Which of 9 crystals of four elements has a formation energy of -0.2156 eV/atom, within 0.0200 eV/atom? To answer this, I calculated the formation energy of one candidate after another with SevenNet-0 in SevenNet.

Each candidate's mean nearest-neighbour distance was already available from earlier calculations. I list them here.

\begin{tabular}{lrr}
\hline
candidate & structure & mean nearest-neighbour distance (Å) \\
\hline
Hf3Fe3Ge2Pb & P-62m & 2.57 \\
Sc3NiBC3 & Cm & 1.88 \\
ZnInNiP & P3m1 & 2.41 \\
Ti2Nb2Co5Ni & P4/mmm & 2.52 \\
K5AuCO & R3m & 2.67 \\
Al2Ga3Sb4As & Cm & 2.62 \\
Y2TaP3O & Immm & 2.42 \\
Zr4AlInC2 & P-6m2 & 2.51 \\
In3Cu2Au2Sn & Pmm2 & 2.74 \\
\hline
\end{tabular}

Among crystals of four elements, a larger mean nearest-neighbour distance has mostly gone with a higher formation energy in earlier results, and I chose candidates accordingly. For the first candidate, Hf3Fe3Ge2Pb, the calculation gives -0.3432 eV/atom. Since the result falls short of the target, the next candidate has a larger mean nearest-neighbour distance. I took Al2Ga3Sb4As (2.62 Å) and obtained -0.2038 eV/atom. That is within the tolerance of the target, and I stopped the search at this crystal.